I searched for the biaxial strain in the (0001) plane at which the minimum direct gap of ZrS2 (CdI2 type) comes to 2.406 eV, with a tolerance of 0.020 eV, running G0W0@PBE in ABINIT 10.8.3. Before these calculations, the geometries had already been relaxed with PBE+D3(BJ). Keep in mind that I can only compute at -2.25, -1.5, -0.75 and 0 %.

First I tried -0.75 %. That gives 2.352 eV. That is too low, and one run doesn't tell me which way to go, so I made a second run at 0 %. It gives 2.438 eV. Between the neighbouring settings -0.75 % and 0 %, the result crosses 2.406 eV, yet both miss the tolerance. The best I have is 0 %, at 2.438 eV. If you draw a straight line between the two, it reaches 2.406 eV at about -0.28 %.